Which biaxial strain in the (10-10) plane yields the wanted band gap in SiO2 (P6_222)

At what biaxial strain in the (10-10) plane does the band gap of SiO2 (P6_222) reach 7.330 eV, within 0.008 eV? Calculations with HSE06@PBE in GPAW answer this. The structures were relaxed beforehand with PBE. The choice of setting is limited to -0.8, 0, +0.8 and +1.6 %.

Start at 0 %. This gives 7.380 eV. The value is too high, and one point gives no direction. A second run at -0.8 % gives 7.416 eV. A straight line through the last two results points to +1.11 %. The nearest setting we can use is +0.8 %. It gives 7.327 eV. This is within the tolerance. The search ends.